My goal was a distance to the site's neighbours of 2.750 Å for TiSi2 (Fddd), within 0.002 Å, by adjusting the share of Ti replaced by Hf. I did the calculations in VASP at the PBE level. I can't choose the setting freely. The runs can be done at 0, 8.33, 12.5 and 25 % and at no other values.

I started at 25 % and got 2.756 Å. The value from my first run was too high, and that run had used the last setting available in that direction. That left one side only, so I tried 8.33 % and got 2.741 Å. From a linear estimate based on the last two results, the target should lie near 18.3 %. I ran the closest available setting, 12.5 %, and got 2.750 Å. This is close enough to 2.750 Å, and the search ended with that run.